The question is which strain along [100] under uniaxial stress brings the band gap of La2ScAlO6 (I4/m) to 3.45 eV, within 0.01 eV. Calculations with PBEsol in VASP 6.6.1 answer it. The set of possible settings is limited to -1, 0, +1 and +2 %.

First setting: -1 %. Result: 3.41 eV.

The first setting lay at the edge of the range. The resulting value was too low. The search could only continue in one direction. It continued with +1 %. The value there is 3.50 eV.

Fitting a straight line to the last two points puts the target at about -0.1 %. The run at 0 %, the nearest option, gives 3.45 eV.

The value falls inside the tolerance. The search took three runs in all.